Goal: among 10 crystals of space group Fm-3m, find one whose formation energy is −2.74 eV/atom within 0.10 eV/atom. Calculations use PET-MAD-S 1.6 in UPET, one crystal at a time.

Here is the mean nearest-neighbour distance of each candidate, taken from earlier calculations.

| candidate | mean nearest-neighbour distance (Å) |
|---|---|
| Na2YAuF6 | 2.39 |
| Cs2YAuCl6 | 2.87 |
| AlRe3 | 2.66 |
| K2HgBiF6 | 2.49 |
| Cs2LiLaCl6 | 2.84 |
| YScF6 | 2.03 |
| In3Bi | 3.32 |
| LaAu3 | 3.06 |
| Ti6AlInC2 | 2.27 |
| Cs2HfCl6 | 2.73 |

We use a trend from earlier results for crystals of space group Fm-3m: where the mean nearest-neighbour distance is larger, the formation energy is mostly higher.

First candidate: YScF6, with −4.35 eV/atom.

Too low. Next is K2HgBiF6, whose mean nearest-neighbour distance is larger, at 2.49 Å. The result is −2.32 eV/atom.

A line through the last two points suggests a mean nearest-neighbour distance of roughly 2.39 Å. Among those left, Na2YAuF6 is closest at 2.39 Å and gives −2.72 eV/atom.

That is the crystal we were after. The search ends.